At which biaxial strain in the (010) plane does the band gap of ZnSiN2 (Pna2_1) reach 4.662 eV, within 0.020 eV? Calculations with HSE06@PBE in GPAW 26.7.0 can answer this. These calculations start from structures that were already relaxed with PBE. Runs were possible at a fixed set of settings only. These were -2, -1, 0, +1 and +2 %.

The first run is at -2 %. It gives 4.818 eV.

The search began at an extreme setting. The result came out too high. Only settings on one side can bring it down, so 0 % is next. The new value is 4.665 eV. The target is reached, and the search ends after two runs.